Here the biaxial strain in the (0001) plane serves as the setting to be tuned. The goal is a mean nearest-neighbour distance of 1.677 Å for B2PN (R3m), within 0.001 Å, as calculated with LDA in VASP. The available runs cover the settings -2, -1, 0, +1 and +2 %. No other setting can be run.

A first calculation is made at 0 %. It yields 1.673 Å.

It is known that stretching a crystal usually moves its atoms apart. With the current value too low, this fixes the side on which the next setting lies. The run at +2 % gave 1.687 Å.

The last two runs suggest, by a linear estimate, a setting of about +0.6 %. The closest available one is +1 %. It gives 1.680 Å.

The search ends without a setting that meets the target. The results for the neighbouring settings 0 % and +1 % enclose the target of 1.677 Å. Both lie outside the tolerance. The better of the two is +1 %, which gives 1.680 Å. Interpolating linearly between them gives about +0.6 % for the target.